To find a crystal among 10 crystals that contain zinc whose band gap equals 1.53 eV within 0.06 eV, we calculated the band gap candidate by candidate using PBEsol+U in VASP. All calculations were performed on structures that had previously been relaxed with PBEsol.

Each candidate's mean atomic mass was known beforehand and is given in the table below.

| candidate | mean atomic mass (u) |
|---|---|
| Zn2Sn2AsP3 (C2) | 67.00 |
| ZnCdSnO4 (Imma) | 51.50 |
| CdZnS2 (P3m1) | 60.48 |
| ScZnTl (P6_3/mmc) | 104.91 |
| MgZnO2 (Pmn2_1) | 30.42 |
| LaZnTl (P6_3/mmc) | 136.22 |
| MgZnCd2Se4 (I-4) | 78.80 |
| Zn2Cd2Te3S (Cm) | 96.30 |
| Zn3CoO4 (Pm) | 39.88 |
| MgZn2CdSn2O8 (C2/m) | 45.21 |

Since earlier results for crystals that contain zinc show that a smaller band gap is mostly found where the mean atomic mass is higher, the search was directed accordingly. The initial calculation, for MgZnCd2Se4, gives 1.23 eV. The value falls short of the target, and we therefore selected CdZnS2, whose mean atomic mass of 60.48 u is lower. Its calculation gives 1.50 eV. This candidate is accordingly the crystal in question, which brought the search to an end.